Which of 14 crystals that contain titanium has a density of states near the Fermi level of 0.34 states/eV per atom, within 0.02 states/eV per atom? To find out, the density of states near the Fermi level is calculated with vdW-DF-C09 in SIESTA for one candidate at a time. Before these calculations, the structures were relaxed with a different method, r2SCAN. For every candidate we already know the mean atomic mass, as given in the following table.

| candidate | mean atomic mass (u) |
|---|---|
| Ti2Cu (I4/mmm) | 53.1 |
| TiNbPb2O6 (R3m) | 65.1 |
| Ti4Sb2AsP (P2/m) | 67.6 |
| ZrTiPd2Si4 (Pm) | 58.0 |
| Ti2AlC (P6_3/mmc) | 33.7 |
| ZrHfTi2Si4 (Pmmm) | 59.7 |
| TiC (rock salt) | 29.9 |
| Zr2TiWSi4 (Pm) | 65.8 |
| Ti4C3O (R-3m) | 30.4 |
| TiTaGe (I4/mmm) | 100.5 |
| Ti3C2 (P6_3/mmc) | 33.5 |
| TiTaNbRu3 (P4mm) | 104.2 |
| Ti2FeNiO6 (R3) | 30.6 |
| TiMoGe (I4/mmm) | 72.1 |

Among crystals that contain titanium, a higher mean atomic mass mostly goes with a higher density of states near the Fermi level, as earlier results show. This tells us which candidates to try first.

For Ti2Cu, the first candidate, the calculation yields 0.59 states/eV per atom. The result lies above the target, and we therefore turn to a crystal with a lower mean atomic mass: TiC, whose mean atomic mass is 29.9 u. It gives 0.15 states/eV per atom. A linear estimate based on the last two points places the target at a mean atomic mass of roughly 39.9 u. We therefore calculate Ti2AlC, whose mean atomic mass of 33.7 u is closest, and obtain 0.34 states/eV per atom. This value lies within the tolerance of the target, so this crystal is the one we were looking for.